At which biaxial strain in the (001) plane does the density of CaIrO3 (Cmcm) reach 7.965 g/cm³, within 0.010 g/cm³? We answer this with calculations using PET-OMat-S in UPET. One practical point before we go on: calculations can be done only at -1, -0.5, 0, +0.5 and +1 %.

For a start, we try 0 %, which gives 8.002 g/cm³. Our result is too high, so we need to move the setting. We know that stretching a crystal usually lowers its density. That points us to +0.5 %, which gives 7.942 g/cm³. So the search ends without a match. The target, 7.965 g/cm³, lies between the results of the neighbouring settings 0 % and +0.5 %, and neither is close enough. Of the two, +0.5 % comes closest with 7.942 g/cm³. If we join the two results with a straight line, it crosses the target at about +0.31 %.